### Selection of a crystal with a required minimum direct gap from crystals of space group R-3 that contain fluorine

From a set of 10 crystals of space group R-3 that contain fluorine, a crystal with a minimum direct gap of 2.614 eV (tolerance 0.100 eV) is sought. The calculations are carried out with PBE in CP2K, for one candidate at a time. The mean nearest-neighbour distance of each candidate is known from earlier calculations and is listed below.

| candidate | mean nearest-neighbour distance (Å) |
|---|---|
| BaTiF6 | 1.9873 |
| LiTaF3 | 1.9848 |
| RbAsF6 | 1.9513 |
| LiBiF6 | 2.0600 |
| LiTaF6 | 1.9270 |
| CdSnF6 | 2.0402 |
| LiAsF6 | 1.8261 |
| CaSnF6 | 2.0370 |
| LiNbF6 | 1.9411 |
| BaPtF6 | 2.0621 |

For crystals of space group R-3 that contain fluorine, previous results show a tendency for the minimum direct gap to be smaller where the mean nearest-neighbour distance is larger. This is used to guide the search.

The first candidate is LiTaF6, whose minimum direct gap comes out as 6.403 eV.

That is too high, so the next candidate has a larger mean nearest-neighbour distance: BaPtF6, at 2.0621 Å. It gives 2.584 eV.

The deviation from the target is within the tolerance, which identifies this crystal as the one sought.